Finding a suitable shear modulus among crystals that contain bromine

The aim is to find, among 9 crystals that contain bromine, a crystal whose shear modulus is 27.9 GPa to within 0.4 GPa. Candidates were calculated one after another using LDA in SIESTA.

The formation energy of each candidate is known from earlier calculations and is listed in the table below.

```
candidate            formation energy (eV/atom)
NaLiBr2 (P4/mmm)                        -1.8603
KMgHBr2 (Pmmm)                          -1.4944
Zn2AsBr (R3m)                           -0.3173
Zn2SbBr (R3m)                           -0.1508
Cu4BrCl3 (P-43m)                        -0.5047
Mg4AsBr3Cl2 (P-62m)                     -1.6116
Zn2BiBr (R3m)                           -0.0318
Hf2BrN2Cl (R3m)                         -2.3509
Zn2PBr (R3m)                            -0.3855
```

For crystals that contain bromine, earlier results indicate that the shear modulus is mostly lower where the formation energy is higher. The choice of candidates follows this tendency.

The first candidate is Zn2AsBr, whose shear modulus comes out as 14.5 GPa.

As the result falls short of the target, the search moves to a lower formation energy. The next candidate, Hf2BrN2Cl (-2.3509 eV/atom), yields 27.9 GPa.

Since the value is within the tolerance, this crystal is identified as the one sought, and no further candidates need to be examined.